**Which share of Rb replaced by Cs brings RbCl (rock salt) to the wanted density**

The question was at which share of Rb replaced by Cs the density of RbCl (rock salt) reaches 3.285 g/cm³, within 0.030 g/cm³. I answered it with PBEsol calculations in VASP 6.6.1. Runs are possible at 0, 25, 50, 75 and 100 % and at no setting in between.

The first run, at 50 %, gave 3.131 g/cm³. Since the value was too low and a single run gives no direction, I tried 0 % next and got 2.867 g/cm³. The last two runs, joined by a straight line, point to roughly 79 %. I used 75 %, the closest available, and it gave 3.265 g/cm³. That was close enough, so the search ended after three runs.